Finding the biaxial strain in the (0001) plane that gives Ga2O3 (R-3c) the volume per atom we want

The question here is simple: which biaxial strain in the (0001) plane gives Ga2O3 (R-3c) a volume per atom of 10.11 Å³, to within 0.03 Å³? We answer it step by step with PET-OMat-S calculations in UPET. Runs are possible at -2.4, -1.2, 0, +1.2 and +2.4 %, and at no other settings in between or beyond these.

Our first calculation is at +2.4 %. The result is 10.41 Å³. So far the value is too high. Since stretching a crystal usually gives it more volume, the next setting to try is +1.2 %, which gives 10.25 Å³.

If we draw a straight line through the last two results, it meets the target at roughly +0.1 %. We therefore run at 0 %, the closest available setting, and get 10.10 Å³. That is close enough to the target of 10.11 Å³, and we can stop.

The table below lists every run described above, in the order in which they were carried out.

```
strain (%)  volume per atom (Å³)
2.4                        10.41
1.2                        10.25
0                          10.10
```